The question is this. At what biaxial strain in the (110) plane does the volume per atom of SnO2 (rutile) reach 12.595 Å³, within 0.050 Å³? We answer it with PBEsol calculations in VASP. The available settings are 0, +1.2, +2.4 and +3.6 %. No others can be run.

Run one, at 0 %, returns 12.213 Å³. The result so far is too low. Physics gives a guide here: stretching a crystal usually gives it more volume. Following it, we choose +2.4 % and obtain 12.694 Å³. Somewhere between 0 % and +2.4 % the target is reached. The next run, at +1.2 %, gives 12.452 Å³. Settings +1.2 % and +2.4 % sit next to each other. Their results lie either side of 12.595 Å³. Neither falls within the tolerance. The best available is +2.4 %, at 12.694 Å³. Drawing a line between the two results gives about +1.9 %.